We seek the biaxial strain in the (110) plane at which SrCaRu2O6 (I-42m) attains a maximum atomic spin moment of 0.431 μB, within 0.020 μB, using PBEsol calculations in the unnamed plane-wave code. Calculations are, however, available only at -2, -1, 0, +1 and +2 %, so the answer must be drawn from these settings alone.

At 0 %, the calculation yields 0.817 μB. To learn how the value responds, a second calculation is carried out at +1 %, the first having come out too high. It yields 0.875 μB.

The direction was wrong. A run at -1 %, on the opposite side, gives 0.662 μB. Drawing a straight line through the two most recent results, one expects the target at roughly -3.2 %. At -2 %, the nearest available setting, the value is 0.424 μB. With the target met to within the tolerance, nothing further is required.

The table that follows sets out all of these runs in the sequence in which they were performed.

| strain (%) | max. spin moment of an atom (μB) |
|---|---|
| 0 | 0.817 |
| 1 | 0.875 |
| -1 | 0.662 |
| -2 | 0.424 |